We search among 11 crystals that contain tin for one with a band gap of 4.30 eV within 0.10 eV, computing one candidate at a time with r2SCAN in the unnamed code.

We take the volume per atom of each candidate from earlier calculations and collect it in the table below.

```
candidate	structure	volume per atom (Å³)
Sn2S3	P-3m1	24.0
HfSn3	Cu3Au type	23.8
SnSb2	R-3m	29.4
Cu2ZnSnS4	I-4	19.8
SnO2	P4_2/mnm	12.1
ZnSnN2	R-3m	11.2
SnC3	P-4m2	10.3
SnO2	I-42d	22.4
Si3SnO8	Cmmm	8.8
Si2Sn	cubic Laves	18.5
SnO	CsCl type	15.0
```

Among crystals that contain tin, a larger volume per atom has mostly gone together with a smaller band gap in earlier results, and the search makes use of this.

1. The first candidate is SnO2 (P4_2/mnm), and its band gap comes out as 1.77 eV.
2. Too low. Next comes Si3SnO8, with a smaller volume per atom of 8.8 Å³. We obtain 4.35 eV.

With its value inside the tolerance around the target of 4.30 eV, this crystal completes the search after two runs.